Searching crystals of two elements for a chosen maximum zone-centre phonon frequency without LO shift

Which of 12 crystals of two elements has a maximum zone-centre phonon frequency without LO shift of 607 cm⁻¹, within 20 cm⁻¹? We calculate the maximum zone-centre phonon frequency without LO shift one candidate at a time with PBE+D3(BJ) in the unnamed code. The table below lists the mean nearest-neighbour distance for each candidate, taken from earlier calculations.

| candidate | structure | mean nearest-neighbour distance (Å) |
|---|---|---|
| ZrCl4 | C2/c | 2.40 |
| ZnO | P4/nmm | 2.01 |
| ScCl3 | R-3 | 2.49 |
| InTe | R3m | 2.82 |
| InTe | P-6m2 | 2.82 |
| Al2O3 | R-3 | 1.85 |
| NbS2 | P6_3/mmc | 2.47 |
| TiTe2 | CdI2 type | 2.75 |
| Sb2S3 | R-3m | 2.71 |
| InS | C2/m | 2.55 |
| HfO2 | P4_2/nmc | 2.07 |
| SiS2 | Ibam | 2.14 |

Among crystals of two elements, a larger mean nearest-neighbour distance mostly goes with a lower maximum zone-centre phonon frequency without LO shift, according to earlier results. This guides our choice of candidates.

We start with InTe (R3m), which gives 201 cm⁻¹.

Since the value is too low, we choose HfO2, with a smaller mean nearest-neighbour distance of 2.07 Å, and obtain 659 cm⁻¹.

A linear estimate from the last two results suggests a mean nearest-neighbour distance of roughly 2.16 Å. The closest remaining candidate is SiS2 (2.14 Å), which yields 612 cm⁻¹.

That matches the target 607 cm⁻¹ within the tolerance, and the search stops at this crystal after three runs.